This workflow searches 9 crystals of space group P2/c for one whose Young's modulus equals 56.06 GPa to within 4.00 GPa, calculating candidates one after another with PET-MAD-S 1.6 in UPET 0.3.1. Earlier calculations already provide the mean nearest-neighbour distance for every candidate, and these values are collected in the following table.

```
candidate  mean nearest-neighbour distance (Å)
AuPdSn8                                  2.830
KSbSe2                                   2.757
PdSn2Pb2                                 2.846
AlAgTe2O8                                1.911
CaCuAuSn2                                2.747
LaSiGe                                   2.659
CsSbSe2                                  2.822
AlAgMo2O8                                1.847
Mg3SbAs                                  2.708
```

Since, among crystals of space group P2/c, the Young's modulus has mostly been lower where the mean nearest-neighbour distance is larger, the workflow takes this into account when choosing the next candidate.

Beginning with AuPdSn8, the workflow obtains a Young's modulus of 50.48 GPa. With the last result too low, CaCuAuSn2 is chosen next for its smaller mean nearest-neighbour distance of 2.747 Å. Its calculation gives 57.53 GPa. Since the result lies within the tolerance around the target of 56.06 GPa, this crystal is the one sought, and the search is complete.